### Choice of strain along [001] under uniaxial stress to reach a specified volume per atom for TlCu4Se3 (P4/mmm)

The aim is to find the strain along [001] under uniaxial stress at which the volume per atom of TlCu4Se3 (P4/mmm) reaches 18.529 Å³, to within 0.002 Å³. This is answered with PBEsol calculations in GPAW. Calculations can be run only at the following settings: -3, -2, -1 and 0 %.

At 0 %, the starting point, the result is 18.605 Å³.

It is known that stretching a crystal usually gives it more volume. With the present value too high, the search therefore moves to -1 %, which returns 18.562 Å³.

The last two points, joined by a straight line, meet the target at around -1.8 %. Taking the nearest available setting, -2 %, the result is 18.530 Å³.

That lies within tolerance of the target of 18.529 Å³, and the search stops after three runs.